## Maximum zone-centre phonon frequency without LO shift of CaO (rock salt) as a function of pressure

For CaO (rock salt), we look for the pressure that gives a maximum zone-centre phonon frequency without LO shift of 456.34 cm⁻¹ within 3.00 cm⁻¹. The maximum zone-centre phonon frequency without LO shift is calculated with rigid-ion Morse, using LAMMPS. For this question, the set of allowed settings is fixed: 0, 3, 6 and 9 GPa.

Starting at 0 GPa, the calculation gives 390.97 cm⁻¹. The result of the first run, made at the edge of the range of settings, was below the target. This leaves settings on one side only. Of these, 3 GPa is run next, with the result 414.65 cm⁻¹. The linear estimate from the last two runs is about 8.3 GPa. At 9 GPa, the nearest available setting, the result is 456.03 cm⁻¹. No further runs are needed, because this value is within the tolerance. In total, the search took three runs.

Here are all the runs from the steps above, in the order in which they were made.

| pressure (GPa) | max. phonon at Γ, no LO shift (cm⁻¹) |
|---|---|
| 0 | 390.97 |
| 3 | 414.65 |
| 9 | 456.03 |